Which of 8 films with (11-20) faces has an ionisation energy of 7.09 eV, within 0.03 eV? This is answered by calculating the ionisation energy of one candidate at a time, with rSCAN in GPAW. The calculations use structures that had first been relaxed with r2SCAN.

Listed below is the band gap for each candidate, known from calculations carried out earlier.

```
candidate        crystal structure             film  band gap (eV)
SrGaSiH(11-20)                P3m1            8.4 Å           0.70
GaAlP2(11-20)                 P3m1            9.6 Å           2.01
ZnHgTeSe(11-20)                R3m            6.5 Å           1.33
In2AsP(11-20)                  R3m            8.4 Å           1.34
Al2PN(11-20)                  P3m1            8.6 Å           1.53
NaBiF4(11-20)                 R-3m            4.0 Å           4.97
AlAs(11-20)               wurtzite            6.0 Å           1.35
Si2GeSn(11-20)                P3m1  4.1 Å, H-capped           2.77
```

For films with (11-20) faces, the band gap and the ionisation energy have mostly risen together in earlier results. Those with a larger band gap tend to have a higher ionisation energy, and this guides the choice. First, GaAlP2(11-20) is calculated. Its ionisation energy is 5.94 eV. That is below the target. The next candidate therefore has a larger band gap: NaBiF4(11-20), at 4.97 eV, which gives 7.07 eV. It matches the target of 7.09 eV, so the search ends here.